## Finding the biaxial strain in its plane at which GeTeSe (single layer) reaches a target density of states near the Fermi level

This section seeks the biaxial strain in its plane that brings the density of states near the Fermi level of GeTeSe (single layer) to 0.589 states/eV per atom, within 0.006 states/eV per atom. The calculations are done with vdW-DF-cx in SIESTA. Within this work, runs are possible at -1, -0.5, 0, +0.5 and +1 % and at no other settings.

A first run is made at 0 % and gives 0.638 states/eV per atom. Since the value is too high and one run alone cannot show the direction, a second run follows at -1 %, giving 0.708 states/eV per atom. The last two runs, joined by a straight line, place the target at about +0.70 %. At +0.5 %, the nearest setting to that, the result is 0.610 states/eV per atom. From a straight line through the last two points, about +0.82 % should reach the target. Running at the nearest setting, +1 %, gives 0.588 states/eV per atom. This is within the tolerance, so the search ends here.